At which biaxial strain in the (001) plane does the density of WS3 (ReO3 type) reach 4.403 g/cm³, give or take 0.020 g/cm³? Calculations with optB88-vdW in CP2K can answer that. Results can be obtained for 0, +1.5, +3 and +4.5 % and nothing in between.

A first calculation at 0 % yields 4.517 g/cm³. The value so far is too high. Since stretching a crystal usually lowers its density, the next setting to try is +3 %, which gives 4.306 g/cm³.

The last two runs, joined by a straight line, reach the target at roughly +1.6 %. So the next run is at +1.5 %, the nearest setting available, giving 4.411 g/cm³. This meets the target of 4.403 g/cm³ within the tolerance, so no further runs are needed. In all, the search took three runs.